# Pressure as a means of setting the lattice parameter c of Al3B5N8 (Pmm2)

We determine the pressure at which the lattice parameter c of Al3B5N8 (Pmm2) reaches 9.6866 Å to within 0.0010 Å, using rev-vdW-DF2 calculations in Quantum ESPRESSO. The settings considered here are limited to 0, 1, 2 and 3 GPa.

An initial run at 2 GPa yields 9.6930 Å. The present value is too high. Because pressure usually shortens the lattice parameters, the appropriate next setting is 3 GPa, and this yields 9.6862 Å. The target is reproduced within the tolerance, and the search terminates at this point. The interpolated setting for exactly 9.6866 Å is approximately 2.94 GPa.